I search for the number of layers that brings the band gap of WS2 (P6_3/mmc) to 2.246 eV ± 0.040 eV, calculating with PBE0@PBE in GPAW. All calculations start from structures relaxed with rev-vdW-DF2. I can run calculations only at the following settings: 1, 2, 3 and 5 layers.

Starting at 1 layer, I get 3.062 eV. My first run used the setting at one end of the range, and its result came out too high. That leaves only settings on one side, so I ran 2 layers next, which gives 2.649 eV.

Since the last step helped but did not suffice, I go further, to 3 layers, and obtain 2.409 eV. The value moved the right way but stopped short, so I try 5 layers, further along. It gives 2.264 eV. It matches the target of 2.246 eV within the tolerance. Search complete.